## Searching among crystals that contain zinc for a given effective electron mass

Our task is to find, among 14 crystals that contain zinc, a crystal whose effective electron mass equals 0.330 mₑ within 0.010 mₑ. Calculations with PBE in GPAW are carried out for one candidate at a time.

Earlier calculations provide the band gap for every candidate. These values are collected below.

```
candidate       structure  band gap (eV)
CaZnAsI              Pmm2            1.1
Ca3Zn6BiAs3P2        P31m            0.3
Zn2CdSe2S              Cm            1.0
K6ZnTe4            P6_3mc            1.6
Mg9ZnCd2O12          C2/m            2.5
Na2ZnS2              Ibam            2.4
MgZn2SeS2           I-4m2            1.9
Ba3Mg2ZnB3O9F3         R3            4.0
MgZnSe2             P-4m2            1.7
K2ZrZnS4            F-43m            1.7
MgZnO2              P-4m2            1.9
ZnSiN2             Pna2_1            3.2
Zn5CdS6              P3m1            1.5
Mg3Zn4CdO8             Pm            1.3
```

The choice is guided by a tendency seen in earlier results for crystals that contain zinc: a larger band gap mostly goes with a larger effective electron mass.

1. The first calculation, for MgZn2SeS2, yields an effective electron mass of 0.171 mₑ.
2. The value lies below the target, which points to a crystal with a larger band gap. For ZnSiN2, with 3.2 eV, the result is 0.326 mₑ.

The target is met by ZnSiN2, at 0.326 mₑ. In all, two runs were needed.